Finding the biaxial strain in the (001) plane that gives SiGe (Imm2) its target mean nearest-neighbour distance

This memo tracks a search: for SiGe (Imm2), what biaxial strain in the (001) plane brings the mean nearest-neighbour distance to 2.3763 Å within 0.0009 Å? Each run uses PBEsol in Quantum ESPRESSO. For this study, runs are limited to -1.5, -1, -0.5 and 0 %, with nothing in between.

We start at -0.5 % and get 2.3708 Å. So far the result is too low. We know that stretching a crystal usually moves its atoms apart, so that points to 0 % as the next setting. It gives 2.3769 Å. Close enough to the target of 2.3763 Å, so we are done after two runs. Exactly 2.3763 Å would fall at about -0.049 %, going by interpolation between the runs.